### Finding the biaxial strain in the (001) plane that gives SiGeO4 (Cmmm) a chosen in-plane stress

The target is an in-plane stress of 5.30 GPa for SiGeO4 (Cmmm), with a tolerance of 0.60 GPa. Runs with PET-OMat-S in UPET 0.3.1 are made at different values of the biaxial strain in the (001) plane until it is met. Calculations are available only at -1.5, -0.75, +0.75 and +1.5 %.

The search begins at -1.5 %, which yields -6.32 GPa. So far the value is too low. The relevant fact is that more stretching needs more tensile stress. Accordingly, -0.75 % is tried next. Its result is -2.99 GPa. The last change brought the value closer without reaching the target. A further step to +0.75 % gives 2.67 GPa. A linear estimate from the last two results points to about +1.45 %. The closest setting that can be used is +1.5 %. It yields 5.06 GPa. This meets the target of 5.30 GPa within the tolerance. Four runs were needed in total.